# Reaching a target band gap in MgZnSe2 (P3m1) by varying the biaxial strain in the (0001) plane

We want the biaxial strain in the (0001) plane at which MgZnSe2 (P3m1) has a band gap of 1.378 eV. A deviation of up to 0.010 eV is acceptable. The calculations use PBEsol in VASP. Runs are available only at -1, 0, +1 and +2 %.

At 0 %, the first run yields 1.571 eV. This value is too high. One run does not show which way to go. So a second run is made at +1 %, and it gives 1.509 eV.

We moved in the right direction, but too little. The next setting, +2 %, goes further. The result is 1.376 eV. The result is close enough to 1.378 eV. The search is complete after three runs. To hit exactly 1.378 eV, interpolation suggests a setting of about +1.98 %.